Finding the biaxial strain in the (001) plane that gives Na3SbSe4 (I-43m) a chosen minimum direct gap

At which biaxial strain in the (001) plane does the minimum direct gap of Na3SbSe4 (I-43m) reach 1.449 eV, within 0.007 eV? Calculations with MS2 in GPAW answer this. These calculations start from structures that had been relaxed with PBE, not with the method used for the values themselves. Calculations are available only at the following settings: -2.4, -1.2, 0, +1.2 and +2.4 %.

The first run, at 0 %, gives 1.415 eV. Too low, then. One result alone does not show the direction, so the next run is at −1.2 %. The result is 1.358 eV. A straight line through the last two runs reaches the target at about +0.7 %. The nearest available setting is +1.2 %, which gives 1.427 eV. A linear estimate from the last two runs puts the target at about +2.0 %. The nearest setting we can use is +2.4 %, and it gives 1.447 eV. The result lies within the tolerance, so no further runs are needed.